The question is which of 11 crystals of space group R-3c that contain oxygen has a minimum direct gap of 3.5 eV, to within 0.1 eV. We answer it with HSE06@PBE calculations in GPAW, one candidate at a time. Before these calculations, the crystal structures are relaxed with PBE.

For every candidate, the mean atomic mass is already known and appears in the following table.

\begin{tabular}{lr}
\hline
candidate & mean atomic mass (u) \\
\hline
TeO3 & 44 \\
LuYO3 & 62 \\
Cs6Br4O & 103 \\
Cs6I4O & 120 \\
AlGaO3 & 29 \\
MgCO3 & 17 \\
AlInO3 & 38 \\
LiTaO3 & 47 \\
CdSiO3 & 38 \\
Cs6Cl4O & 87 \\
CaSiO3 & 23 \\
\hline
\end{tabular}

Earlier results for crystals of space group R-3c that contain oxygen show that those with a higher mean atomic mass mostly have a smaller minimum direct gap, and this trend guides the choice among the candidates.

1. Starting with TeO3, we find a minimum direct gap of 2.4 eV.
2. The value falls short of the target, and we choose MgCO3, whose mean atomic mass is lower at 17 u. It gives 7.6 eV.
3. Being above the target, this points to a crystal with a higher mean atomic mass, and AlInO3, at 38 u, yields 3.5 eV.

The result identifies this crystal as the one sought.